## Tuning the minimum direct gap of InAlSb2 (R3m) by strain along [0001] under uniaxial stress

This search concerned the strain along [0001] under uniaxial stress needed for InAlSb2 (R3m) to reach a minimum direct gap of 0.356 eV, within 0.010 eV. The minimum direct gap was calculated with PBE, using CP2K. The calculations were restricted to the settings -3, -2, -1 and 0 %, and no other values were accessible.

A first run was made at 0 % and gave 0.155 eV. At the outermost setting the value was too low. This left the settings on one side only, and of these −1 % was taken next. It gave 0.226 eV. A straight line through the last two runs reached the target at about −2.8 %. The nearest available setting was −3 %, which gave 0.360 eV. The result lay within the tolerance of the target, so the search for 0.356 eV was complete after three runs.